This section looks for the strain along [0001] under uniaxial stress that gives Al2GaInO6 (R3) a transverse strain of -0.231 %, allowing a tolerance of 0.040 %. The calculations were carried out with r2SCAN+D3(BJ) in the unnamed plane-wave code. It should be said that runs could only be carried out at -2, -1, +1 and +2 %, and no intermediate settings were considered.

The search began with a run at -1 %, giving 0.213 %. It is known that a crystal that is stretched in one direction usually shrinks across it. As the result up to this point was too high, this pointed towards +2 %, which gave -0.406 %. The last two runs, joined by a straight line, point to about +1.2 %. At +1 %, the closest setting to that, the value is -0.206 %. Since this is within the tolerance, the search stopped at this point, having taken three runs.